AlIn2As2P (Cm): finding the pressure that gives the wanted lattice parameter b

Our target is a lattice parameter b of 4.1880 Å for AlIn2As2P (Cm), within 0.0090 Å. We vary the pressure and calculate each setting with PBE in GPAW. We restrict the search to 0, 2, 4 and 8 GPa, since the setup allows runs at these settings only.

We start at 0 GPa and get 4.2048 Å. The current value is too high, and pressure usually shortens the lattice parameters. The next run therefore uses 4 GPa and returns 4.1232 Å. With the target bracketed by 0 GPa and 4 GPa, we choose 2 GPa next and obtain 4.1610 Å. The search ends without a match. Settings 0 GPa and 2 GPa are neighbours and enclose 4.1880 Å, yet both miss the tolerance. Of the two, 0 GPa gives the closer value, 4.2048 Å, and a linear estimate places the target near 0.8 GPa.